### Which of the crystals that contain lanthanum has the wanted maximum zone-centre phonon frequency without LO shift

Which of 10 crystals that contain lanthanum has a maximum zone-centre phonon frequency without LO shift of 676.52 cm⁻¹, within 20.00 cm⁻¹? We calculate the maximum zone-centre phonon frequency without LO shift for one candidate at a time, using MACE-MPA-0 in MACE.

The following table gives the mean nearest-neighbour distance of every candidate, taken from earlier calculations.

```
candidate    structure  mean nearest-neighbour distance (Å)
KLaHf2O6          Amm2                               2.1933
LaGdSi4          I-4m2                               2.6124
LiLaTi2O6        I-42m                               2.0637
LaTi2NbO7         Cmcm                               1.9759
La3Y3Ta2O14         C2                               2.1336
La3GaN4          Pm-3m                               2.5795
NaLaPb2O6       P4/mmm                               2.2917
La2AlGaS6       P4/mmm                               2.5307
LaGdO3            P3m1                               2.3651
LaMn2Ge2C       P4/mmm                               2.3109
```

I used a trend from earlier results for crystals that contain lanthanum. In these, a larger mean nearest-neighbour distance mostly comes with a lower maximum zone-centre phonon frequency without LO shift. We start with La2AlGaS6. The result is 389.46 cm⁻¹. That value is too low. We move to a smaller mean nearest-neighbour distance and take KLaHf2O6, whose mean nearest-neighbour distance is 2.1933 Å. The result is 762.75 cm⁻¹. A linear estimate from the last two results gives a mean nearest-neighbour distance of about 2.2712 Å. NaLaPb2O6 is the closest of the remaining candidates, with 2.2917 Å. It gives 600.16 cm⁻¹. After three runs, the search did not find the wanted crystal. Its mean nearest-neighbour distance should lie between 2.1933 Å and 2.2917 Å, given the search rule and the results so far. We have no untried candidate with a mean nearest-neighbour distance in that range. Of the crystals we tried, NaLaPb2O6 came closest, with 600.16 cm⁻¹.